**Choice of biaxial strain in the (001) plane to reach a specified band gap for ZnBeTeS (Cm)**

For ZnBeTeS (Cm), the biaxial strain in the (001) plane is sought at which the band gap equals 2.24 eV within 0.02 eV. The search uses HSE06@PBE as implemented in GPAW 26.7.0. Each structure had already been relaxed with r2SCAN, and these calculations were performed on the resulting geometries. Only the settings -1.6, -0.8, 0, +0.8 and +1.6 % are available for these runs.

Starting at 0 % yields 2.54 eV. Too high so far. A second run, needed to establish the direction, is made at -0.8 % and returns 2.40 eV. A straight line through the last two runs reaches the target at about -1.71 %. The nearest available setting is -1.6 %, which gives 2.25 eV. This is within tolerance of the target, so the search ends here.